At what biaxial strain in the (10-10) plane does the band gap of GaIn2N3 (P-3m1) come to 2.18 eV, within 0.01 eV? To answer this, we carried out PBE0@PBE calculations with GPAW. All structures were taken from an earlier relaxation with LDA. Only the settings 0, +0.75, +1.5 and +2.25 % are accessible in these calculations.

The first run, at 0 %, gives 2.26 eV. Because the first run was made at an extreme setting and its value came out too high, the search can move in one direction only. With +1.5 %, the result is 2.12 eV. The linear estimate based on the last two runs is about +0.86 %. At +0.75 %, the nearest setting available, the result is 2.18 eV. This is within the tolerance, so the search is complete.